Finding the right share of Si replaced by Ga for a target lattice parameter c of Y2AlSi2 (Immm)

At what share of Si replaced by Ga is the lattice parameter c of Y2AlSi2 (Immm) equal to 8.754 Å, within 0.002 Å? We settle this with PBE calculations in the unnamed plane-wave code. In this set of calculations, runs are possible at 0, 6.25, 10 and 16.67 % and nowhere in between.

The first run, at 0 %, gives 8.737 Å. We started at the edge of the range and landed too low. From here the search can only go one way, so we try 6.25 %. This gives 8.755 Å.

That meets the target, so we stop after two runs. If we interpolate between the runs, the value hits 8.754 Å exactly at roughly 5.90 %.